This section follows a search for the strain along [0001] under uniaxial stress that brings the mean nearest-neighbour distance of ScNi5 (P6/mmm) to 2.4714 Å, with a tolerance of 0.0001 Å, based on RPBE runs in VASP. Runs are available at -2.4, -1.6, -0.8 and 0 % and at no other settings, which means the setting in question can only be one of these.

A first calculation at 0 % yields 2.4717 Å.

It is known that stretching a crystal usually moves its atoms apart. With the current value too high, this pointed the search toward -1.6 %, and the run there gave 2.4707 Å.

A linear estimate from the last two results places the target near -0.48 %. The closest setting available is -0.8 %, where the value is 2.4710 Å.

Here the search stops short of success: the target 2.4714 Å lies between the results for -0.8 % and 0 %, with no setting in between, and neither result is within the tolerance. The closer one is 0 %, at 2.4717 Å, and linear interpolation suggests about -0.34 %.